Among 10 films with (11-20) faces, a crystal with a surface energy of 1.1 J/m² is sought, with a tolerance of 0.1 J/m². Each candidate is calculated in turn, using PBEsol in GPAW. For each candidate, the mean nearest-neighbour distance is available from earlier calculations. The table that follows gives these values.

\begin{tabular}{lrrr}
\hline
candidate & crystal structure & film & mean nearest-neighbour distance (Å) \\
\hline
GaAuTeSe(11-20) & R3m & 4.3 Å & 2.486 \\
BaNa2S2(11-20) & P-3m1 & 11.4 Å & 2.815 \\
MgZn2S3(11-20) & P3m1 & 7.7 Å & 2.291 \\
GaInSb2(11-20) & P3m1 & 4.4 Å & 2.647 \\
CdPbTeSe(11-20) & P3m1 & 11.6 Å & 2.714 \\
SnPbSeS(11-20) & R3m & 10.5 Å & 2.679 \\
Ga3InC3(11-20) & P-6m2 & 6.9 Å & 2.001 \\
VAlC2(11-20) & R3m & 4.9 Å & 1.859 \\
NiAuPdSn(11-20) & P3m1 & 4.0 Å & 2.511 \\
Al2PN(11-20) & R3m & 5.2 Å & 1.974 \\
\hline
\end{tabular}

Earlier results for films with (11-20) faces show that those with a larger mean nearest-neighbour distance mostly have a lower surface energy. This guides the choice of candidates.

The first candidate is BaNa2S2(11-20). Its surface energy comes out as 0.5 J/m². Being below the target, this calls for a candidate with a smaller mean nearest-neighbour distance. NiAuPdSn(11-20), at 2.511 Å, gives 1.1 J/m². The result meets the target of 1.1 J/m² within the tolerance. This crystal is the one sought, and the search ends after two runs.